At which biaxial strain in the (0001) plane does the mean nearest-neighbour distance of ScGe2SbTe5 (P3m1) reach 2.9373 Å, within 0.0010 Å? To answer this I ran calculations with rVV10 in the unnamed plane-wave code. Please keep in mind that the runs are restricted to -2.4, -1.6, -0.8 and 0 %.

At 0 %, the first calculation gave 2.9632 Å. It is known that stretching a crystal usually moves its atoms apart. As the value was too high, the next run used -1.6 %, and the result was 2.9459 Å.

A linear estimate based on the last two runs gives about -2.40 %, so I took the nearest available setting, -2.4 %. It gave 2.9373 Å. With this result the target is met within the tolerance, after three runs.